### Biaxial strain in the (0001) plane and the density of Zr2Ti2VN5 (R-3m)

For Zr2Ti2VN5 (R-3m), the question was at which biaxial strain in the (0001) plane its density would equal 6.66 g/cm³, within 0.01 g/cm³. It was answered with PBEsol calculations run in VASP 6.6.1. No runs were possible at settings other than -1.6, -0.8, 0, +0.8 and +1.6 %.

A first run was made at 0 %, giving 6.54 g/cm³. At this point the result was too low. It is known that stretching a crystal usually lowers its density, so the search moved to -0.8 %. This gave 6.61 g/cm³. The straight line through the two latest points met the target at about -1.37 %. At -1.6 %, the nearest available setting, the result was 6.67 g/cm³. This met the target within the tolerance. In all, three runs were made.